# NiSi (zinc blende): volume per atom needed for a given pressure

At which volume per atom does NiSi (zinc blende) have a pressure of 46.0 GPa? Tolerance 6.0 GPa. Runs use PBE in VASP. The available settings are 12.444, 13.991, 15.459 and 17.042 Å³. Nothing in between can be run.

Initial setting 17.042 Å³. Got 0.2 GPa. 15.459 Å³ is next, because a smaller volume means a higher pressure and the value so far is too low. It gives 12.0 GPa. Step helped, but too small. Continued to 13.991 Å³. Value: 29.9 GPa. By a straight line through the last two points, the target lies at about 12.7 Å³. The run at 12.444 Å³, the closest setting available, gives 60.9 GPa. There is no setting that works. 12.444 Å³ gives a result on one side of 46.0 GPa, 13.991 Å³ on the other. Both are outside the tolerance. We keep 12.444 Å³, with 60.9 GPa, as the closest. Between the two, a straight line reaches the target at about 13.2 Å³.